Identifying, among crystals that contain tin, a crystal of given band gap

Which of 15 crystals that contain tin has a band gap of 2.414 eV, within 0.100 eV, is determined by calculating the band gap of one candidate at a time with PBEsol in Quantum ESPRESSO 7.5. The calculations used structures previously relaxed with r2SCAN.

The mean atomic mass of each candidate is already known and is listed below.

```json
[
  {"candidate": "Ba2Sn3PbO9", "structure": "P4/mmm", "mean atomic mass (u)": 65.47},
  {"candidate": "Ba2SnPbO6", "structure": "P4/mmm", "mean atomic mass (u)": 69.66},
  {"candidate": "Ge2Sn", "structure": "P3m1", "mean atomic mass (u)": 87.99},
  {"candidate": "MgSiSnO5", "structure": "Amm2", "mean atomic mass (u)": 31.39},
  {"candidate": "KSn2BiO6", "structure": "Fm-3m", "mean atomic mass (u)": 58.15},
  {"candidate": "W2MoSn6", "structure": "C222", "mean atomic mass (u)": 130.65},
  {"candidate": "Zn2GeSnO6", "structure": "R3", "mean atomic mass (u)": 41.81},
  {"candidate": "GeSn3O8", "structure": "Pmmm", "mean atomic mass (u)": 46.40},
  {"candidate": "CdSnSe2", "structure": "P4/mmm", "mean atomic mass (u)": 97.27},
  {"candidate": "MoSn2", "structure": "P6_222", "mean atomic mass (u)": 111.12},
  {"candidate": "ZrSnPb2O6", "structure": "Pmm2", "mean atomic mass (u)": 72.03},
  {"candidate": "SiSn", "structure": "CsCl type", "mean atomic mass (u)": 73.40},
  {"candidate": "KYSn2O6", "structure": "P4/mmm", "mean atomic mass (u)": 46.14},
  {"candidate": "SnSe", "structure": "rock salt", "mean atomic mass (u)": 98.84},
  {"candidate": "Cu2SnS3", "structure": "Imm2", "mean atomic mass (u)": 57.00}
]
```

Earlier results show that for crystals that contain tin the band gap is mostly smaller when the mean atomic mass is higher. The choice of candidates follows this trend.

Starting with Ba2SnPbO6, the calculated band gap is 0.000 eV. This is below the target, so a crystal with a lower mean atomic mass is taken next: MgSiSnO5, with a mean atomic mass of 31.39 u. It gives 2.433 eV. With this result the target of 2.414 eV is met within the tolerance, and the search among the crystals ends here.